### Adjusting the uniaxial strain along z to set the volume per atom of K2Te (antifluorite)

We want to find the uniaxial strain along z at which K2Te (antifluorite) has a volume per atom of 45.5 Å³, give or take 0.1 Å³. The runs use PBEsol in the unnamed code. The choice is limited to -3, -2.5, -1.5, -1, -0.5, 0, +0.5, +1, +2.5 and +3 %. Runs at other settings are not possible.

A first run at −0.5 % yields 43.9 Å³.

The result so far is too low, and stretching a crystal usually gives it more volume. On that basis the search continues with +1 %, which returns 44.6 Å³.

Drawing a straight line through the last two results, we expect the target at about +2.93 %. The nearest setting we can use is +3 %, and it gives 45.5 Å³.

That is close enough to the target of 45.5 Å³, and the search stops after three runs.